**Finding the shear strain between [1-100] and [11-20] that gives B4PN3 (R-3m) a chosen minimum direct gap**

Our goal: tune the shear strain between [1-100] and [11-20] until the minimum direct gap of B4PN3 (R-3m) comes to 3.95 eV, to within 0.01 eV. Each run is an HSE06@PBE calculation done in GPAW 26.7.0. Before any of this, the structures had already been relaxed with r2SCAN+D3(BJ). The settings we can run are 0, +1.5, +3 and +4.5 %, and those are the only ones available to us.

A first run at +4.5 % gives 3.82 eV.

Starting at the edge of the available settings gave a value below what we want. Nothing lies past that edge, so the search can only continue inward, with +3 %. That run gives 3.86 eV.

If we draw a straight line through the last two points, it hits the target near -0.4 %. So we run at 0 %, the closest available setting, and get 3.95 eV.

That falls within the tolerance, so we are done.